### Finding the share of Ga replaced by Si that gives CaGa4 (C2/m) a chosen lattice parameter a

At which share of Ga replaced by Si does the lattice parameter a of CaGa4 (C2/m) reach 6.8048 Å, within 0.0300 Å? Calculations with PBE in CP2K 2026.2 answer this. Runs can be made at 0, 25, 50 and 75 % only.

At 50 %, the first result is 6.4663 Å. The value is too low. With only one run, the direction is unclear. A run at 25 % gives 6.4094 Å. The last step went the wrong way. The next run is at 75 %, on the other side. It gives 6.8195 Å. At 75 %, the result of 6.8195 Å meets the target of 6.8048 Å. The search ends after three runs.